The target is a lattice parameter a of 2.47 Å for CoNi2Cu2 (R3m), within 0.01 Å, and the setting to find is the pressure. The runs used EAM in LAMMPS. Settings other than 0, 5, 10 and 15 GPa cannot be run.

Starting at 5 GPa gives 2.49 Å.

The value so far is too high. Since pressure usually shortens the lattice parameters, the next run was 10 GPa, which gave 2.47 Å. So the setting is 10 GPa: it gives 2.47 Å, close enough to 2.47 Å.